At what share of Ag replaced by Li does the band gap of AgF (CsCl type) reach 0.8 eV, within 0.3 eV? Calculations with PBE in FLEUR are used to answer this. The geometries were taken from an earlier relaxation with PBEsol. Only the settings 0, 50, 75 and 100 % may be used for the runs.

The first calculation, at 75 %, yields 1.9 eV.

This is too high, and a single run cannot show which way to move, so a second run is made at 0 %. It gives 0.0 eV.

Linear estimation from the last two runs suggests 32 %. Taking the nearest available setting, 50 %, one obtains 0.8 eV.

The result meets the target within the tolerance, and the search stops here, after three runs.